Goal: among 15 crystals that contain aluminium, a crystal with an elastic constant C33 of 387.60 GPa (within 10.00 GPa). Each candidate was run singly with LDA in CP2K.

The volume per atom of each candidate was already known from earlier calculations:

| candidate | volume per atom (Å³) |
|---|---|
| Al3Ga3SbAs5 (P3m1) | 23.2 |
| AlGa2As3 (P3m1) | 22.2 |
| AlGaInN3 (P3m1) | 12.2 |
| Al2GaP3 (P3m1) | 19.9 |
| GaAlSb2 (P3m1) | 28.1 |
| Al2GaAs3 (P3m1) | 22.3 |
| Al2GaAs2P (P3m1) | 21.5 |
| Al3BiSbAs (P3m1) | 27.1 |
| AlIn2Sb2As (P3m1) | 29.8 |
| Al2GaP3 (I-4m2) | 19.9 |
| YAlN2 (R-3m) | 11.0 |
| GaAlP2 (P3m1) | 19.9 |
| Al2GaSb3 (P3m1) | 28.2 |
| Al2BiAs (P3m1) | 26.3 |
| Al2InBiAs2 (P3m1) | 26.6 |

Previous results for crystals that contain aluminium had shown that the elastic constant C33 was mostly lower where the volume per atom was larger. This was used to pick candidates.

The search began with AlIn2Sb2As. Result: 101.06 GPa.

Below target, so the search went to AlGaInN3, whose volume per atom of 12.2 Å³ is smaller. Result: 380.96 GPa.

Done: AlGaInN3, at 380.96 GPa, met the target after two runs in all.